Which strain along [001] under uniaxial stress gives HfCl4 (P2/c) a volume per atom of 27.052 Å³, within 0.010 Å³? This is determined with PBE+D3(BJ) in VASP 6.6.1. The settings open to calculation are -3, -2, -1 and 0 %, and no others.

At -3 % the result is 26.995 Å³. The value so far is too low. Since stretching a crystal usually gives it more volume, the next run uses -2 %, which gives 27.057 Å³. That is close enough to the target, so the search stops here. Interpolation between the runs puts exactly 27.052 Å³ at about -2.08 %.